## Finding the pressure that gives AgW3 (P2/m) a chosen lattice parameter a

The goal here is to find the pressure at which AgW3 (P2/m) has a lattice parameter a of 2.6851 Å, within 0.0010 Å. We answer this with PBE, using VASP. The runs can only be made at the following settings: 0, 2.5, 5 and 7.5 GPa.

We start at 0 GPa. This gives 2.7007 Å.

To correct a value that is too high, we use the fact that pressure usually shortens the lattice parameters. This leads to 5 GPa, and the run gives 2.6845 Å. With this result close enough to 2.6851 Å, the search ends after two runs.